The lattice parameter c of SrHfBi2Sb4 (P4/mmm) as a function of pressure

To establish the pressure that gives SrHfBi2Sb4 (P4/mmm) a lattice parameter c of 7.970 Å, within 0.007 Å, a series of PBEsol calculations is run in VASP 6.6.1. Calculations are available only at 0, 1, 2, 3 and 4 GPa.

At 0 GPa, the starting point, the calculation gives 8.111 Å. The value obtained so far is too high. Since pressure usually shortens the lattice parameters, the next setting is 2 GPa, which gives 8.037 Å. A straight line through the last two runs reaches the target at about 3.8 GPa. The nearest available setting lies at 4 GPa, where the result is 7.970 Å. This lies within the tolerance, and no further runs are required.

A complete list of the runs, in the order in which they were made, is given in the table below.

<table>
<tr><th>pressure (GPa)</th><th>c (Å)</th></tr>
<tr><td>0</td><td>8.111</td></tr>
<tr><td>2</td><td>8.037</td></tr>
<tr><td>4</td><td>7.970</td></tr>
</table>